Question: at which pressure does the volume per atom of BaMgSe2 (R-3m) reach 25.488 Å³, within 0.100 Å³? Calculations with PBE+D4 in CP2K 2026.2 answer it. We can run at 0, 2, 4 and 6 GPa only.

The first run, at 0 GPa, gives 27.419 Å³.
The value so far is too high. Since pressure lowers the volume per atom, the next run uses 2 GPa, which gives 26.394 Å³.
A straight line through the two latest runs hits the target at about 3.8 GPa. At 4 GPa, the nearest available setting, the result is 25.546 Å³.
This meets the target of 25.488 Å³ within tolerance, and no further runs are needed.